Screening crystals with the rock-salt structure for a target value of the cohesive energy

Among 11 crystals with the rock-salt structure, one is sought whose cohesive energy equals 4.0 eV/atom within 0.1 eV/atom. The candidates are calculated one after the other with PBEsol in VASP 6.6.1. All calculations use crystal structures that had previously been relaxed with AFQMC. For each candidate, the already known mean atomic mass is listed below.

\begin{tabular}{lr}
\hline
candidate & mean atomic mass (u) \\
\hline
CaO & 28.0 \\
MgSe & 51.6 \\
CdS & 72.2 \\
BeO & 12.5 \\
SrO & 51.8 \\
MgS & 28.2 \\
PbTe & 167.4 \\
MgTe & 76.0 \\
BaO & 76.7 \\
PbS & 119.6 \\
MgO & 20.2 \\
\hline
\end{tabular}

The choice is guided by earlier results for crystals with the rock-salt structure: where the mean atomic mass is higher, the cohesive energy mostly takes a smaller value.

The first crystal calculated is MgSe, with a result of 3.6 eV/atom. The result lies below the target. The next choice is therefore MgS, whose mean atomic mass of 28.2 u is lower. Its result is 4.0 eV/atom. The result matches the target of 4.0 eV/atom within the tolerance, so this crystal is the one looked for, found after two runs.